# Finding the strain along [0001] under uniaxial stress that gives Mo2TeSeS2 (P3m1) a chosen transverse strain

The aim is to find the strain along [0001] under uniaxial stress at which Mo2TeSeS2 (P3m1) has a transverse strain of 0.066 %, to within 0.010 %. Each trial setting is calculated with PBE+D2 using ABINIT 10.8.3. Runs are available at -2, -1, +1 and +2 % and at no other settings.

We begin at -2 % and obtain 0.141 %. The value obtained so far is too high. Since a crystal that is stretched in one direction usually shrinks across it, the next run uses -1 %, which gives 0.066 %. The result is close enough to the target of 0.066 %, and no further runs are needed.